For AlGa7As5P3 (Pm), the biaxial strain in the (001) plane is to be found at which the density comes to 4.595 g/cm³, with a tolerance of 0.010 g/cm³. The runs are done with PBEsol in VASP. The runs are restricted to -2, -1, 0, +1 and +2 %.

The first run is made at 0 %, and 4.700 g/cm³ is obtained. Because stretching a crystal usually lowers its density, a value that is too high indicates on which side the next setting should lie. The setting +1 % was taken and yielded 4.629 g/cm³.

The value moved toward the target without reaching it. Going further, to +2 %, gives 4.559 g/cm³. A setting that meets the tolerance was not found. The results at +1 % and +2 %, which are neighbours among the available settings, lie on either side of 4.595 g/cm³, and the one at +1 % is closest, with 4.629 g/cm³. By linear interpolation, 4.595 g/cm³ would be reached at about +1.5 %.